I searched 11 crystals of space group Cmc2_1 for a band gap of 3.5 eV, allowing 0.1 eV. The calculations were made with r2SCAN in the unnamed plane-wave code, one candidate after another.

As a starting point, here are the volumes per atom of the candidates from earlier calculations.

| candidate | volume per atom (Å³) |
|---|---|
| Ag2SnSeS2 | 25.61 |
| Ag5PS4 | 20.40 |
| SrZnF4 | 13.67 |
| Ga3As2P | 21.86 |
| Ge2As2O | 21.67 |
| Mg2ZnSe2S | 23.86 |
| LiGe2N3 | 11.06 |
| Ag2GeTe3 | 31.40 |
| LaTaO4 | 13.69 |
| Ga3P2N | 16.78 |
| ZrGeTe4 | 31.44 |

Among crystals of space group Cmc2_1, a larger volume per atom has mostly gone together with a smaller band gap in earlier results, and this guided the search. For Ga3P2N, the first candidate, the result was 1.9 eV. This value is too low. A smaller volume per atom was called for, so I chose LiGe2N3, at 11.06 Å³, which gave 3.5 eV. That result identifies the crystal I was looking for, and no further candidates were examined.